The aim is to identify, among 14 crystals that contain zirconium, one with a maximum zone-centre phonon frequency without LO shift of 247.11 cm⁻¹ within 30.00 cm⁻¹, and to this end the candidates are calculated one at a time with LDA in VASP. For all candidates the mean atomic mass is known in advance, as the following table shows.

```
candidate           mean atomic mass (u)
Ba2ZrSnO6 (Fm-3m)                     58
ZrTiSn2S2O4 (I4mm)                    50
SrZr2PbO6 (Fm-3m)                     57
ZrHf2TiSe8 (P-42m)                    94
ZrTiCN (P4/mmm)                       41
ZrBeSi (P6_3/mmc)                     43
ZrHfS4 (Pmmn)                         66
MgZrTlIr (F-43m)                     128
Sr3ZrTi2O9 (Cmmm)                     40
Zr2Au (I4/mmm)                       126
ZrTiPb2S2O4 (I4mm)                    68
ZrTe2 (CdI2 type)                    115
ZrSiO4 (I4_1md)                       31
Ba2ZrTiO6 (P4/mmm)                    51
```

Earlier results for crystals that contain zirconium show that those with a higher mean atomic mass mostly have a lower maximum zone-centre phonon frequency without LO shift, and this trend guides the choice of candidates.

1. The first candidate is Zr2Au, and its maximum zone-centre phonon frequency without LO shift is calculated to be 214.57 cm⁻¹.
2. Since this is too low, a crystal with a lower mean atomic mass is taken next: ZrTe2, with a mean atomic mass of 115 u, which gives 225.59 cm⁻¹.

The calculation for ZrTe2 gives 225.59 cm⁻¹, close enough to 247.11 cm⁻¹, and the search therefore stops after two runs.